### Finding the biaxial strain in the (001) plane that gives GeSnSeS3 (Ima2) the wanted mean nearest-neighbour distance

For GeSnSeS3 (Ima2), I'm looking for the biaxial strain in the (001) plane that gives a mean nearest-neighbour distance of 2.521 Å ± 0.001 Å, using PBE in CP2K. Calculations were possible at -1.5, 0, +1.5 and +3 %, and at no other settings.

Run 1 at 0 % comes out at 2.507 Å. Stretching a crystal usually moves its atoms apart. Given that the value is too low, +1.5 % is the sensible next setting, and it gives 2.515 Å. A linear estimate gives about +2.6 %. The closest available setting is +3 %, with 2.522 Å. Close enough to the target of 2.521 Å. Done after three runs.